The task: find among 8 crystals of space group P-62m that contain selenium one whose elastic constant C12 is 83 GPa, within 1 GPa. I worked through the candidates one at a time with PET-OMat-S in UPET 0.3.1. I started from earlier calculations, which provide the formation energy of every candidate, as listed below.

```
candidate  formation energy (eV/atom)
Tl5AgSe3                      -0.2410
Rb5AgSe3                      -0.8458
K5AgSe3                       -0.8648
V3As2Se3                      -0.2284
Cs5AgSe3                      -0.8882
K5LiSe3                       -1.0097
Lu3Sc5Se                      -0.3404
K5CuSe3                       -0.8597
```

Earlier results for crystals of space group P-62m that contain selenium show that those with a higher formation energy mostly have a higher elastic constant C12, and I used this to guide my choice.

1. The first candidate is Lu3Sc5Se, and its elastic constant C12 comes out as 34 GPa.
2. Since the value is too low, I chose V3As2Se3, with a formation energy of -0.2284 eV/atom, which is higher. The result is 83 GPa.

With this, the search is over: this crystal is the one I was after.